The question is which of 11 films that contain carbon has an ionisation energy of 4.671 eV, within 0.100 eV. I calculated the ionisation energy for one candidate at a time, with r2SCAN in VASP. I looked up the band gap for each candidate in earlier calculations. The table below lists them.

| candidate | crystal structure | film | band gap (eV) |
|---|---|---|---|
| SiGe2C(11-20) | P3m1 | 3.5 Å | 0.18 |
| Ag2CO3(001) | P2_1/m | 4.9 Å | 1.80 |
| K4HfCS6(010) | Imm2 | 11.3 Å | 2.08 |
| SnC(110) | zinc blende | 8.9 Å, H-capped | 2.05 |
| HfSiC2(11-20) | P3m1 | 5.0 Å | 0.64 |
| K2PtC2(11-20) | P-3m1 | 10.2 Å | 0.76 |
| Li2CN2(100) | I4/mmm | 3.7 Å | 4.07 |
| LiBC(11-20) | P6_3/mmc | 5.5 Å | 1.10 |
| Si3C(11-20) | P3m1 | 6.7 Å | 0.36 |
| MgC2(001) | I4/mmm | 16.9 Å | 2.34 |
| KCSN(010) | Pbcm | 6.6 Å | 4.89 |

I went by a trend seen in earlier results for films that contain carbon. Those with a larger band gap mostly have a higher ionisation energy.

I started with Si3C(11-20), which gives 4.851 eV.

Too high, so I picked SiGe2C(11-20), whose band gap is smaller at 0.18 eV. Its result is 4.578 eV.

That matches the target of 4.671 eV. The search ends with this crystal, after two runs.